Runs with PBEsol in FLEUR determine at which biaxial strain in the (0001) plane the minimum direct gap of AlInS3 (R3c) equals 1.648 eV, within 0.010 eV. For this question, the workflow performs runs at -1, 0, +1 and +2 % and at no intermediate setting.

The first run, at 0 %, gives 1.725 eV.

This is too high, and one run does not show which way to move, so the second run goes to +1 %. It gives 1.645 eV.

That is within the tolerance, which ends the search after two runs.